# How a crystal with a target degree of spin polarisation near the Fermi level is picked out from crystals that contain ruthenium

The question is which of 15 crystals that contain ruthenium has a degree of spin polarisation near the Fermi level of 100 %, within 3 %. It is answered by calculating the degree of spin polarisation near the Fermi level of the candidates one by one, with WC in FLEUR. The structures were not relaxed in these calculations. They had already been relaxed with PBEsol.

The mean atomic mass of each candidate is already known and is listed in the following table.

<table>
<tr><th>candidate</th><th>structure</th><th>mean atomic mass (u)</th></tr>
<tr><td>Sr2RuSnO6</td><td>I4/m</td><td>49.1</td></tr>
<tr><td>AlRuBi2O6</td><td>R-3</td><td>64.2</td></tr>
<tr><td>HfRuSn2O6</td><td>Fm-3m</td><td>61.3</td></tr>
<tr><td>Sr2NbRuO6</td><td>C2/m</td><td>46.5</td></tr>
<tr><td>YIn2Ru3</td><td>P6/mmm</td><td>103.6</td></tr>
<tr><td>CoCuRu2</td><td>Pmm2</td><td>81.2</td></tr>
<tr><td>AlCoRu</td><td>Cmcm</td><td>62.3</td></tr>
<tr><td>CoNiRu2</td><td>Pmm2</td><td>79.9</td></tr>
<tr><td>Co7Ru</td><td>P4/mmm</td><td>64.2</td></tr>
<tr><td>Co3Cu2Ru</td><td>Pmmm</td><td>67.5</td></tr>
<tr><td>Fe2PdRu</td><td>P4/mmm</td><td>79.8</td></tr>
<tr><td>Rh3Ru5</td><td>Im-3m</td><td>101.8</td></tr>
<tr><td>AlNiRhRu</td><td>F-43m</td><td>72.4</td></tr>
<tr><td>YRu3Pb2</td><td>P6/mmm</td><td>134.4</td></tr>
<tr><td>Ba2TaRuO6</td><td>Fm-3m</td><td>65.3</td></tr>
</table>

From earlier results it is known that, for crystals that contain ruthenium, the degree of spin polarisation near the Fermi level is mostly lower when the mean atomic mass is higher. This rule, which is limited to crystals that contain ruthenium, is followed here.

The first candidate is AlNiRhRu, for which a degree of spin polarisation near the Fermi level of 2 % is obtained. A lower mean atomic mass should bring the value up, so Sr2RuSnO6 is chosen, with 49.1 u. Its result is 100 %. This result lies within the tolerance, and the search among the crystals is stopped here after two runs.